We want the biaxial strain in the (111) plane at which SiC (zinc blende) has an electronic permittivity of 7.03, to within 0.01. The runs below use PBEsol in VASP. Keep in mind that the calculations are available at -1, 0, +1 and +2 % and at no other settings.

A first calculation at 0 % returns 7.07. The value is above the target. With only one point we cannot tell the direction, so we try -1 %, which gives 7.03. This is acceptably close to the target of 7.03, so the search is complete.